**Finding the biaxial strain in the (001) plane at which AlGa2SbP2 (Imm2) reaches a target volume per atom**

For AlGa2SbP2 (Imm2), I determine with PBEsol calculations in the unnamed plane-wave code the biaxial strain in the (001) plane at which the volume per atom comes to 22.47 Å³ within 0.03 Å³. I could only run calculations at -2.25, -1.5, -0.75 and 0 %, so the answer is restricted to these settings.

The initial run at -0.75 % gives a value of 22.65 Å³. At this point my result was too high. It is known that stretching a crystal usually gives it more volume, so the next setting I chose was -1.5 %, and it yielded 22.46 Å³. This is close enough to 22.47 Å³ to meet the tolerance, and I stopped there.